The goal is a volume per atom of 9.81 Å³, within 0.03 Å³, for TiMo3CN3 (P3m1). The setting to adjust is the biaxial strain in the (0001) plane, and each run uses r2SCAN in VASP. Keep in mind that calculations are possible at -1.6, -0.8, 0, +0.8 and +1.6 % only.

At 0 %, the first run gives 10.04 Å³. So far the result is too high, and it is known that stretching a crystal usually gives it more volume. The search therefore continues with -0.8 % and obtains 9.92 Å³. Next, a linear estimate from the last two runs gives about -1.53 %, so the run is made at -1.6 %. It gives 9.79 Å³. This result lies within the tolerance, and the search ends here.